The aim was to find the thickness of a film with (100) faces at which the band gap of ZnAlNO (Pca2_1) reached 2.228 eV, within 0.020 eV. This was answered with r2SCAN calculations in the unnamed code. No runs were possible between or beyond the listed settings, which were 5.5, 8.2, 11 and 13.7 Å.

At 11 Å, the first run gave 2.167 eV. The value was too low. With only one run, the direction was unknown, so a second run followed at 13.7 Å, giving 2.163 eV. The step had led away from the target, and a run on the other side at 8.2 Å gave 2.236 eV. With this the target was reached within the tolerance. The search took three runs in total.